The aim is to find the biaxial strain in the (001) plane that brings the band gap of Si5Ge (I-4m2) to 0.57 eV, to within 0.01 eV. Each run is a calculation with r2SCAN in VASP. Calculations are available only at -2.25, -1.5, -0.75 and 0 %.

The search begins at 0 %, which gives 0.74 eV. At the first setting, which lies at the edge of the range, the value was too high. The search continues on the only side left, with -0.75 %, and the result is 0.67 eV. By a linear estimate from the last two runs, the target lies at about -1.82 %. The closest setting that can be used is -1.5 %, and it gives 0.58 eV. Since the value is now within the tolerance, no further runs are needed. The search took three runs in all.

All the runs described above are collected in the following table, in the order they were carried out.

```
strain (%)  band gap (eV)
0                    0.74
-0.75                0.67
-1.5                 0.58
```